### Matching a target band gap within crystals of space group I-4

Among 11 crystals of space group I-4, the aim is to find one whose band gap is 0.6 eV, within 0.1 eV. Each candidate is calculated in turn with r2SCAN using VASP 6.6.1. The table below gives the mean atomic mass of every candidate, which is known in advance.

| candidate | mean atomic mass (u) |
|---|---|
| HfTiGe2O8 | 41.63 |
| AlAg2BS4 | 47.72 |
| CuAgHgSiS4 | 66.04 |
| LiCdAgSiSe4 | 71.40 |
| Mg2SiGeP4 | 34.15 |
| GaInAg2Se4 | 89.52 |
| BeCdSn2P4 | 60.34 |
| AlPSe4 | 62.31 |
| Al2CdTe4 | 96.68 |
| SiSnPb2Sb4 | 131.03 |
| ZnAgAsO4 | 44.60 |

For crystals of space group I-4, earlier results suggest that the band gap is mostly smaller where the mean atomic mass is higher. The choice of candidates follows this trend.

First, BeCdSn2P4 is calculated. Its band gap is 1.2 eV.

Since the value is too high, the search turns to a higher mean atomic mass, choosing LiCdAgSiSe4 (71.40 u). It gives 1.5 eV.

This step, to LiCdAgSiSe4, went against the rule of thumb and away from the target. The mean atomic mass is therefore not everything, and the search continues. To bring the value down, a crystal with a higher mean atomic mass is chosen: GaInAg2Se4, at 89.52 u. It gives 0.6 eV.

The search ends with GaInAg2Se4, whose value of 0.6 eV is close enough to 0.6 eV, after three runs.